For RhMo (R-3m), I searched for the biaxial strain in the (0001) plane that gives a maximum zone-centre phonon frequency without LO shift of 189.86 cm⁻¹ within 0.80 cm⁻¹, using PBEsol in the unnamed code. Only -1, 0, +1 and +2 % can be run, and nothing in between.

At 0 % the result is 184.51 cm⁻¹. Too low. With a single point the direction is unknown, so a second run at +1 %: 179.07 cm⁻¹.

From a linear estimate the target lies at about -1.0 %, so next is -1 %, the closest available. It gives 189.43 cm⁻¹. The target was 189.86 cm⁻¹, and this result is within the tolerance, which ends the search.